Here the search runs over 8 crystals of three elements. The aim is a mean nearest-neighbour distance of 2.07 Å, within 0.02 Å, and each candidate is calculated separately with PBE0-1/3 in the unnamed code. For every candidate the mean atomic mass is already known, and the table below lists it.

```json
[
  {"candidate": "CuInS2", "structure": "I-42d", "mean atomic mass (u)": 61},
  {"candidate": "Mg2NiO3", "structure": "Immm", "mean atomic mass (u)": 26},
  {"candidate": "Ga5Sb3P2", "structure": "R3m", "mean atomic mass (u)": 78},
  {"candidate": "Al5Sb3P2", "structure": "R3m", "mean atomic mass (u)": 56},
  {"candidate": "In5Sb3P2", "structure": "R3m", "mean atomic mass (u)": 100},
  {"candidate": "Lu2Si2O7", "structure": "C2/m", "mean atomic mass (u)": 47},
  {"candidate": "Cu2SiS3", "structure": "Cmc2_1", "mean atomic mass (u)": 42},
  {"candidate": "InCuSe2", "structure": "I-42d", "mean atomic mass (u)": 84}
]
```

Within crystals of three elements, earlier results show a higher mean atomic mass mostly paired with a larger mean nearest-neighbour distance, and this is what guides the choice here.

Starting with Cu2SiS3, we find a mean nearest-neighbour distance of 2.17 Å. Since the value is too high, the next candidate is Mg2NiO3, with a lower mean atomic mass of 26 u. Its result is 2.08 Å. This crystal is therefore the one we were looking for.